Screening crystals that contain bismuth for a set minimum direct gap

Which of 10 crystals that contain bismuth has a minimum direct gap of 1.57 eV, within 0.08 eV? We calculate the minimum direct gap of one candidate at a time with PBE in Quantum ESPRESSO. All calculations start from crystal structures that LDA has already relaxed. The search can draw on the mean atomic mass, known for all candidates and listed below.

```
candidate  structure  mean atomic mass (u)
CuBiSO        P4/nmm                    80
ZnAlBiS4         I-4                    61
Sc2AlBiO6         R3                    42
Li2BiCl5        I4/m                    50
MgHfBi2O6         R3                    72
GaIn2BiO6         R3                    60
NbPb2BiO6       Pmm2                    81
NaTi2BiO6       P4mm                    42
CuBiSeO       P4/nmm                    92
MgTiBi2O6         R3                    59
```

Earlier results for crystals that contain bismuth show that those with a higher mean atomic mass mostly have a smaller minimum direct gap. This trend guides the choice of candidates. Li2BiCl5 goes first, with a minimum direct gap of 2.26 eV. That is too high, so we pick a crystal with a higher mean atomic mass: ZnAlBiS4, with 61 u. It gives 1.91 eV. A straight line through the last two results puts the target at a mean atomic mass of about 72 u. Of the remaining candidates, MgHfBi2O6 comes nearest with 72 u, and it gives 3.22 eV. Here the rule of thumb fails: MgHfBi2O6 lands further from the target, and the mean atomic mass proves only a rough guide. The search continues. Since the value lies above the target, we choose CuBiSeO for its higher mean atomic mass, 92 u. Its result is 0.52 eV. A linear estimate from the last two results points to a mean atomic mass near 84 u. The closest candidate left is NbPb2BiO6, at 81 u, which yields 1.57 eV. The result meets the target of 1.57 eV, so this crystal is the answer.